**Setting the Grüneisen parameter of GaSb (zinc blende) with the share of Ga replaced by Al: a worked example**

The target is a Grüneisen parameter of 0.58 for GaSb (zinc blende). A deviation of up to 0.01 is acceptable. We change the share of Ga replaced by Al and calculate with PBEsol in VASP. Only the following settings can be chosen for a run: 0, 25, 50, 75 and 100 %.

At 75 %, the first calculation yields 0.56. This value is too low. One run does not tell us which way to go. So we make a second run at 50 %, which gives 0.62. The search ends without a match. The target is 0.58. It lies between the results for 50 % and 75 %, which are neighbouring settings. Neither result is within the tolerance. 75 % comes closest, with 0.56. By linear interpolation, the target would be reached at about 67 %.